Among 9 crystals of four elements, we look for one with an effective hole mass of 0.648 mₑ ± 0.040 mₑ. Candidates are calculated one by one with rVV10 in VASP. Earlier calculations give the band gap of each candidate:

<table>
<tr><th>candidate</th><th>structure</th><th>band gap (eV)</th></tr>
<tr><td>SrCaTeS</td><td>R3m</td><td>1.4</td></tr>
<tr><td>GeBiSbTe4</td><td>R-3m</td><td>0.4</td></tr>
<tr><td>ScGe2SbS5</td><td>P3m1</td><td>0.8</td></tr>
<tr><td>GeBi2Sb2S7</td><td>P3m1</td><td>0.5</td></tr>
<tr><td>Pt2Sn2Se5S3</td><td>Pm</td><td>0.4</td></tr>
<tr><td>MoGePbO6</td><td>P312</td><td>0.6</td></tr>
<tr><td>H15C14SO</td><td>P-1</td><td>0.6</td></tr>
<tr><td>ScAl2In2N5</td><td>R3m</td><td>0.9</td></tr>
<tr><td>ScGe2SbSe5</td><td>P3m1</td><td>0.6</td></tr>
</table>

The choice uses a trend from earlier results for crystals of four elements: where the band gap is larger, the effective hole mass is mostly larger.

First candidate: ScGe2SbS5, with 1.302 mₑ.

The result is above the target. A smaller band gap is needed, so GeBi2Sb2S7 (0.5 eV) comes next and gives 0.400 mₑ.

To raise the result, the next crystal has a larger band gap: MoGePbO6, 0.6 eV, giving 0.640 mₑ.

The search is over: this is the crystal sought. Total: three runs.